The question was which of 9 crystals of two elements would give an elastic constant C44 of 27 GPa, with a tolerance of 4 GPa. Candidates were calculated one after the other with LDA in CP2K.

We started from the mean nearest-neighbour distance of the candidates, which earlier calculations had already provided, as given below.

```
candidate,mean nearest-neighbour distance (Å)
SiC (rock salt),1.9987
CoSi (P2_13),2.2813
ScSb (rock salt),2.8739
LaSb (rock salt),3.2067
YSb (rock salt),3.0279
Ag3Hg (Cu3Au type),2.8965
Al2Co (CdI2 type),2.4008
GaBi (zinc blende),2.7086
CdAg (CsCl type),2.8441
```

We used a trend seen in earlier results for crystals of two elements: a larger mean nearest-neighbour distance mostly went with a lower elastic constant C44.

1. The search began with Ag3Hg. Its elastic constant C44 was calculated as 47 GPa.
2. With the result too high, we chose YSb, whose mean nearest-neighbour distance of 3.0279 Å was larger. Its calculation gave 26 GPa.

This was the crystal we had been looking for, and the search ended there.